We look for the biaxial strain in its plane that gives Zr4Se3S5 (single layer) an electron affinity of 5.18 eV, within 0.01 eV, using PBEsol calculations in VASP. You may choose from 0, +0.8, +1.6 and +3.2 %, and no other settings are possible.

We start at 0 % and obtain 5.30 eV. Since the starting setting was an extreme one and its result came out too high, the search can only move in one direction. Trying +0.8 % gives 5.27 eV. The last two runs, joined by a straight line, point to about +3.20 %. At +3.2 %, the nearest setting available, the result is 5.18 eV. Since this is within the tolerance, no further runs are needed. In total the search took three runs.